Our aim is a crystal with an ionisation energy of 6.285 eV, within 0.080 eV, among 11 films that contain germanium. We calculate candidates one after the other with PBE in VASP 6.6.1. For each candidate, the band gap is already known from earlier calculations:

| candidate | crystal structure | film | band gap (eV) |
|---|---|---|---|
| GeTe(100) | Pnma | 18.0 Å | 0.6 |
| Ge5Te4S(010) | Cm | 6.2 Å | 0.7 |
| Si2Ge(100) | C2/m | 5.9 Å, H-capped | 1.5 |
| SiGe4(001) | C2/m | 16.5 Å, H-capped | 0.8 |
| Si2GeSn3(010) | Imm2 | 8.6 Å, H-capped | 0.2 |
| CdGe2Te3(11-20) | – | 13 Å, Cd at the surface | 0.5 |
| SiGeO4(010) | Cmmm | 6.2 Å | 2.4 |
| Ge2SnTe2Se(11-20) | P3m1 | 4.2 Å | 0.8 |
| Si2Ge3Sn(100) | Pmn2_1 | 8.2 Å, H-capped | 1.2 |
| GeSn2Te2Se(010) | P2_1/m | 6.5 Å | 0.6 |
| NaGeN(11-20) | P6_3mc | 9.3 Å | 0.9 |

Earlier results for films that contain germanium show that those with a larger band gap mostly have a higher ionisation energy, and this guides the choice. We start with CdGe2Te3(11-20), which gives 4.684 eV. The last value lies below the target, so the next candidate needs a larger band gap. We choose Si2Ge(100) (1.5 eV), which gives 4.879 eV. Too low. We therefore turn to SiGeO4(010), whose band gap is larger at 2.4 eV, and obtain 7.954 eV. After three runs, the search stops here. The results point to a band gap between 1.5 eV and 2.4 eV for the wanted crystal, yet no untried candidate lies in that interval. The nearest value comes from Si2Ge(100), with 4.879 eV.